**Finding the strain along [100] under uniaxial stress that gives Sr2ZrRuO6 (C2/m) a chosen volume per atom**

We seek the strain along [100] under uniaxial stress at which Sr2ZrRuO6 (C2/m) has a volume per atom of 13.368 Å³, to within 0.008 Å³, and we use PBE in SIESTA to find it. Our calculations admit no settings other than -1.5, -0.75, 0, +0.75 and +1.5 %.

We start the search at -0.75 %, which gives 13.309 Å³. The value so far is too low. Since stretching a crystal usually gives it more volume, the next run moves to +0.75 %, which gives 13.390 Å³. A straight line through the last two runs reaches the target at about +0.34 %. The nearest available setting is 0 %, and it gives 13.349 Å³. Between the neighbouring settings 0 % and +0.75 % the result passes the target of 13.368 Å³, but neither of them lands within the tolerance. The nearest result belongs to 0 % and equals 13.349 Å³. A straight line through both results meets the target at roughly +0.35 %.